**Finding a crystal with a set longitudinal speed of sound among crystals of space group P-6m2**

We searched 11 crystals of space group P-6m2 for one with a longitudinal speed of sound of 4.82 km/s (within 0.10 km/s). Candidates were calculated one after another with MACE-MPA-0 in MACE.

The table below lists the volume per atom of each candidate, taken from earlier calculations.

```
candidate	volume per atom (Å³)
Mn6NiIr	11.54
Ni3CuSn2	14.38
Ru7Si4	14.09
Sc2CdSnO6	13.65
Nb2VCN2	10.45
TiWSi2	14.65
Mn6PtIr	12.12
Mn6PdIr	12.50
TiCo6Mo	11.65
Zr2TaNbN4	11.39
Ca4As2Se	36.57
```

Earlier results had shown that, for crystals of space group P-6m2, the volume per atom and longitudinal speed of sound mostly move in opposite directions, a larger volume per atom going with a lower longitudinal speed of sound. This informed the choice. First calculated was Mn6NiIr, with a longitudinal speed of sound of 5.25 km/s. This was too high, so a crystal with a larger volume per atom came next: Ru7Si4, whose volume per atom is 14.09 Å³. It gave 6.03 km/s. The result of Ru7Si4 moved away from the target despite its volume per atom, so the rule of thumb did not hold here. We continued. Since the result was too high, we chose TiWSi2, with a larger volume per atom (14.65 Å³). Its result was 4.79 km/s. This was the crystal we were looking for, so the search ended after three runs.